We searched 11 crystals of three elements for one with a formation energy of -0.1364 eV/atom (within 0.0300 eV/atom). Candidates were calculated one after another with PBE+D3(BJ) in VASP.

The volume per atom of each candidate was already known from earlier calculations and is listed below.

```
candidate        volume per atom (Å³)
In2SbBr (P-6m2)                40.819
MgTiO3 (P4mm)                  12.461
In4Se3S (R3m)                  28.524
BaGeAs2 (P3m1)                 33.125
GeSeS (P6_3mc)                 20.813
Li2CdPb (F-43m)                20.069
Sn3Se4S2 (P3m1)                24.536
PtTeS (P3m1)                   20.108
NbBiI (P3m1)                   26.709
Ta2SiS2 (R-3m)                 18.180
WMoS4 (R3m)                    17.270
```

Among crystals of three elements, a larger volume per atom had mostly gone with a higher formation energy in earlier results, and we chose candidates accordingly.

The search began with Sn3Se4S2. Its formation energy was -0.4109 eV/atom. This was too low, so a crystal with a larger volume per atom came next: NbBiI, whose volume per atom is 26.709 Å³. It gave -0.1126 eV/atom. This was the crystal we were looking for, so the search ended after two runs.